Among 11 crystals of space group R3m that contain selenium, I looked for one with a minimum optical phonon frequency of 29.61 cm⁻¹, within 1.00 cm⁻¹. I calculated the minimum optical phonon frequency with PBE in the unnamed code, one candidate at a time.

For reference, this table shows the volume per atom of each candidate from earlier calculations.

```json
[
  {"candidate": "MgPb4Te2Se3", "volume per atom (Å³)": 30.234},
  {"candidate": "Mg2Zn3Te3Se2", "volume per atom (Å³)": 28.640},
  {"candidate": "GeSnTeSe", "volume per atom (Å³)": 28.381},
  {"candidate": "Zn2Hg3Te3Se2", "volume per atom (Å³)": 31.357},
  {"candidate": "Sn4SeS7", "volume per atom (Å³)": 24.923},
  {"candidate": "TaAu3Se3S", "volume per atom (Å³)": 28.412},
  {"candidate": "ZnPbSeS", "volume per atom (Å³)": 26.573},
  {"candidate": "SnPbSeS", "volume per atom (Å³)": 27.596},
  {"candidate": "Ti4SeS7", "volume per atom (Å³)": 20.160},
  {"candidate": "Zr4SeS7", "volume per atom (Å³)": 24.355},
  {"candidate": "Hf4SeS7", "volume per atom (Å³)": 23.796}
]
```

I chose candidates using a trend from earlier results for crystals of space group R3m that contain selenium. Within this group, a larger volume per atom is mostly accompanied by a lower minimum optical phonon frequency. First I calculated ZnPbSeS and got 39.16 cm⁻¹. The result was above the target, so the next run was Mg2Zn3Te3Se2, with its larger volume per atom of 28.640 Å³. It gave 30.30 cm⁻¹. Since this result is within the tolerance, I stopped here. This is the crystal the search was for.